# Screening crystals of three elements for a chosen minimum direct gap

Among 12 crystals of three elements, I searched for one with a minimum direct gap within 0.100 eV of 0.463 eV, calculating the candidates one at a time with rVV10 in VASP 6.6.1.

For each candidate, the mean nearest-neighbour distance is already known from earlier calculations. I collect these values in the following table.

| candidate | structure | mean nearest-neighbour distance (Å) |
|---|---|---|
| GeSnO2 | Pmn2_1 | 2.04 |
| AlGa3P4 | Cm | 2.39 |
| SnSO4 | Pnma | 1.65 |
| ZnPbTe2 | P3m1 | 2.81 |
| AlBN2 | P-6m2 | 1.67 |
| HgPbSe2 | P3m1 | 2.79 |
| W3MoTe8 | P-6m2 | 2.77 |
| Zn2Al2Se5 | P-3m1 | 2.49 |
| WMoSe4 | P-3m1 | 2.58 |
| SbTeS2 | P1 | 2.52 |
| PbZrO3 | P4mm | 2.16 |
| H3CBr | P2_1/c | 1.27 |

I relied on a trend seen in earlier results for crystals of three elements: where the mean nearest-neighbour distance is larger, the minimum direct gap mostly falls.

I started with SbTeS2, which gives 0.334 eV.

Too low, so I looked for a smaller mean nearest-neighbour distance and took Zn2Al2Se5 (2.49 Å). The result is 0.511 eV.

This crystal meets the target of 0.463 eV, and I ended the search here.